Runs with PBEsol in GPAW are used to find the thickness of a film with (0001) faces at which Li3Ga2 (R-3m) reaches a density of states near the Fermi level of 0.551 states/eV per atom. A deviation of up to 0.009 states/eV per atom is accepted. Calculations can be done for 4.6, 9.2, 13.8 and 18.4 Å and for no other setting.

The search begins with a run at 13.8 Å, which gives 0.385 states/eV per atom. The value is below the target. The direction is not yet known, so a second run follows at 9.2 Å. It gives 0.481 states/eV per atom. That step helped, but not enough. We go on to 4.6 Å. There the value is 0.554 states/eV per atom. This is close enough to the target of 0.551 states/eV per atom. The search is complete.